### Adjustment of biaxial strain in the (111) plane to reach a specified phonon-limited hole mobility at 300 K for BP (zinc blende)

This search addresses the biaxial strain in the (111) plane at which BP (zinc blende) attains a phonon-limited hole mobility at 300 K of 1752.4 cm²/(V s) (tolerance 10.0 cm²/(V s)), using VASP 6.6.1 at the r2SCAN level. For the mobility, the bands were fitted to HSE06 in VASP, and the electron–phonon couplings come from a GGA in Quantum ESPRESSO. The accessible settings were limited to -3.6, -2.4, -1.2 and 0 %, and no intermediate values were considered.

At 0 %, a value of 1112.2 cm²/(V s) is obtained. The value from the first run at an extreme setting was found to be too low, which left settings on one side only. -1.2 % was taken next and gave 1632.9 cm²/(V s). Since the target has not yet been reached, the setting is moved further in the same direction to -3.6 %, where 1780.1 cm²/(V s) is obtained. The results at -3.6 % and -1.2 % lie on either side of the target, so -2.4 % is chosen next. It yields 1747.0 cm²/(V s). The target of 1752.4 cm²/(V s) is thus met within the tolerance, and no further runs were required.